The task is to find, among 11 crystals of space group P4/mmm, a crystal whose longitudinal speed of sound is 4.31 km/s within 0.10 km/s. The calculations use LDA in GPAW 26.7.0. They are done one candidate at a time.

Previous calculations already give one property for each candidate. That property is the volume per atom. The table shows it.

\begin{tabular}{lr}
\hline
candidate & volume per atom (Å³) \\
\hline
CaMgSe2 & 22.26 \\
Ca2ZrPbO6 & 13.69 \\
HfNbN2 & 10.68 \\
ScInN2 & 11.54 \\
Mg3ZnSe4 & 19.13 \\
TaPbNO2 & 12.87 \\
CsMg4As2P & 24.62 \\
SnPb & 27.36 \\
LaPd2Pb & 20.87 \\
Ba2ZrPbO6 & 14.60 \\
Sr2ZrPbO6 & 14.02 \\
\hline
\end{tabular}

Earlier results for crystals of space group P4/mmm show a trend. Those with a larger volume per atom mostly have a lower longitudinal speed of sound. We use this to guide the choice.

The first candidate is ScInN2. Its longitudinal speed of sound comes out as 7.42 km/s. Above the target, so we move to a larger volume per atom. CsMg4As2P (24.62 Å³) yields 4.31 km/s. This is the crystal we wanted. No further candidates are needed.